# The band gap of films that contain silicon: a search for a given value

Among 10 films that contain silicon, a crystal with a band gap of 4.9 eV, within 0.2 eV, was sought. Candidates were calculated one after another with r2SCAN in VASP.

Values of the mean nearest-neighbour distance for all candidates came from earlier calculations and are shown below.

```
candidate       crystal structure    film  mean nearest-neighbour distance (Å)
CoNiSi4(11-20)               R-3m   7.5 Å                                 2.30
VWSi2Ge2(110)              P4/mmm   6.8 Å                                 2.53
SiO2(100)                I4_1/amd   5.3 Å                                 1.68
TaSi2C3(11-20)               P3m1   7.0 Å                                 1.79
MgSiO3(001)                  C2/c   9.8 Å                                 1.68
TaSiC2(11-20)                 R3m   6.4 Å                                 1.88
BaAlSi(11-20)               P-6m2   6.4 Å                                 2.76
SiGeO4(010)                    Pc  14.2 Å                                 1.64
SnSiO4(010)                  Cmmm  12.9 Å                                 1.84
WMo2Si6(001)                 C222  19.7 Å                                 2.52
```

Among films that contain silicon, earlier results had shown that a larger mean nearest-neighbour distance was mostly accompanied by a smaller band gap. I used this to choose the next candidate.

First, TaSi2C3(11-20) was calculated, with a result of 0.0 eV. The value fell short of the target, and SiO2(100), whose mean nearest-neighbour distance of 1.68 Å was smaller, was calculated next. It gave 4.8 eV. This crystal met the target within the tolerance, which concluded the search after two runs.